Among 15 crystals that contain aluminium, we seek one whose minimum optical phonon frequency is 149.85 cm⁻¹, within 7.00 cm⁻¹. Calculations with r2SCAN in the unnamed plane-wave code check the candidates one at a time.

Earlier calculations supply one number per candidate: its bulk modulus. The table gives these numbers.

| candidate | structure | bulk modulus (GPa) |
|---|---|---|
| TiTaAlRu | P4mm | 158.91 |
| AlGaRu2 | Heusler | 224.87 |
| TiTaAl2 | P4/mmm | 142.88 |
| AlN | wurtzite | 210.54 |
| Al3SbAs2 | P3m1 | 67.10 |
| AlInAsP | Pmm2 | 72.53 |
| Al2AsP | R3m | 82.84 |
| Al4Ni3Ru | P4/mmm | 187.65 |
| Al4SbAsP2 | Cm | 75.33 |
| TaAlIr2 | P4/mmm | 273.98 |
| Ti2AlRu | P4/mmm | 163.04 |
| AlGaBi2 | P3m1 | 43.63 |
| Li2TiAl | Heusler | 61.98 |
| MnAlNiRh | Pmmm | 178.70 |
| ScAl3O6 | R-3 | 197.33 |

The choice follows a trend seen in earlier results for crystals that contain aluminium. In these crystals, the minimum optical phonon frequency mostly rises with the bulk modulus. A higher bulk modulus usually means a higher minimum optical phonon frequency.

We start with AlN. The result is 249.33 cm⁻¹.

That is too high. So the next crystal should have a lower bulk modulus. We pick Al2AsP, with 82.84 GPa. It gives 96.45 cm⁻¹.

A linear estimate puts the ideal bulk modulus at about 127.44 GPa. Among those left, TiTaAl2 is nearest with 142.88 GPa. It gives 137.66 cm⁻¹.

Fitting a straight line to the last two results gives a bulk modulus of about 160.64 GPa. So TiTaAlRu is next, at 158.91 GPa. Its result is 125.46 cm⁻¹.

The rule of thumb fails for TiTaAlRu. Its result lies further off. Clearly the bulk modulus is not the only factor, so the search goes on. To bring the value up, we need a higher bulk modulus. Al4Ni3Ru has 187.65 GPa and gives 164.87 cm⁻¹.

A linear estimate points to a bulk modulus near 176.70 GPa. The nearest remaining candidate is MnAlNiRh, with 178.70 GPa. Its result is 147.83 cm⁻¹.

That is close enough to 149.85 cm⁻¹. The search among the crystals ends here.